## The pressure at which ZnCd3Te3Se (R3m) reaches a target density

The density of ZnCd3Te3Se (R3m) is to be brought to 5.515 g/cm³, within 0.010 g/cm³, by adjusting the pressure. Each setting is calculated with PET-OMat-S using UPET. Calculations are available only at the following settings: 0, 0.5, 1 and 1.5 GPa.

Starting at 1 GPa, the result is 5.576 g/cm³. As the result to date is too high, and because pressure raises the density, the search moves to 0.5 GPa. This gives 5.509 g/cm³. This value is acceptable, being within the tolerance, and the search concludes with two runs in all.